Which of 10 films that contain arsenic has an electron affinity of 4.03 eV, within 0.02 eV? Calculations with LDA in CP2K, one candidate at a time, can find out. Before these calculations, the crystal structures had been relaxed with PBE. Each candidate's band gap has been calculated before, and the values are listed below.

| candidate | crystal structure | film | band gap (eV) |
|---|---|---|---|
| Al2Ga4Sb4AsP(010) | – | 9 Å, P at the surface | 0.60 |
| Ga5AsP4(100) | Imm2 | 7.9 Å | 1.15 |
| YZnAsO(100) | P4/nmm | 4.0 Å | 0.94 |
| In5As4N(11-20) | R3m | 6.3 Å | 0.42 |
| GaAlAs2(100) | C2 | 20.3 Å | 0.96 |
| Al2Ga2AsP3(11-20) | R3m | 7.9 Å | 1.22 |
| Al2AsP(11-20) | P3m1 | 9.9 Å | 1.64 |
| Al2Ga3As5(100) | Imm2 | 8.1 Å | 1.10 |
| AlGa5As6(010) | Cm | 18.3 Å | 0.67 |
| GaAs(110) | zinc blende | 18.3 Å | 0.49 |

A useful pattern holds for films that contain arsenic in earlier results: a larger band gap mostly comes with a smaller electron affinity.

A calculation for Al2Ga3As5(100) opens the search and yields 4.09 eV. Above the target, then. Next in line is Ga5AsP4(100), chosen for its larger band gap of 1.15 eV, and it gives 4.23 eV. Against expectation, Ga5AsP4(100) lands further from the target. Clearly band gap alone does not decide the outcome, and the search continues. Since the value is above the target, Al2Ga2AsP3(11-20) follows, its band gap of 1.22 eV being larger. It returns 4.36 eV. Here Al2Ga2AsP3(11-20) goes the wrong way, which shows that band gap is not the whole story. The search continues. Since the value is above the target, Al2AsP(11-20) follows, its band gap of 1.64 eV being larger. It returns 4.03 eV. This is the crystal the search was looking for, found after four runs.